Question: which of 10 crystals that contain palladium has a Debye temperature of 300.3 K, within 4.0 K? The Debye temperature is calculated for one candidate at a time with SevenNet-0 in SevenNet 0.13.0.

The table below lists the mean nearest-neighbour distance of each candidate, taken from earlier calculations.

| candidate | mean nearest-neighbour distance (Å) |
|---|---|
| Pd2Si (Pnma) | 2.43 |
| Cu5PdSn2 (Pm) | 2.66 |
| CoPdSi (Pm) | 2.33 |
| YbPd4Pt (Cmmm) | 2.73 |
| FeCoPdIr (Pmmm) | 2.61 |
| ZnPdPb2O6 (R3) | 2.11 |
| Co6PdPtSi8 (R3) | 2.34 |
| PdPtSi (half-Heusler) | 2.48 |
| Pd3Pt (Cu3Au type) | 2.80 |
| NiPd (Pmmn) | 2.52 |

For crystals that contain palladium, earlier results link a larger mean nearest-neighbour distance to a lower Debye temperature in most cases. The choice of candidates follows that trend.

Starting with FeCoPdIr gives a Debye temperature of 285.0 K.

Since the result falls short, NiPd is chosen for its smaller mean nearest-neighbour distance of 2.52 Å. Result: 301.6 K.

Target of 300.3 K met. This crystal is the one the search was after.